# Finding the biaxial strain in the (0001) plane at which LaYAl2O6 (R32) attains a chosen mean nearest-neighbour distance

Using PBEsol in GPAW 26.7.0, I searched for the biaxial strain in the (0001) plane at which the calculated mean nearest-neighbour distance of LaYAl2O6 (R32) equals 1.9643 Å to within 0.0020 Å. Calculations can be carried out only at the following settings: -2.4, -1.6, -0.8 and 0 %.

The initial calculation at 0 % resulted in 1.9865 Å. It is known that stretching a crystal usually moves its atoms apart. As my value so far was too high, I moved to −1.6 %, where the calculation gave 1.9685 Å.

Since the change was in the right direction but too small, I pushed further, to −2.4 %, and found 1.9598 Å. For the adjacent settings −2.4 % and −1.6 %, the results enclose 1.9643 Å but remain outside the tolerance. I found the closest agreement for −1.6 %, with 1.9685 Å. Linear interpolation between −2.4 % and −1.6 % suggests that the target corresponds to about −1.99 %.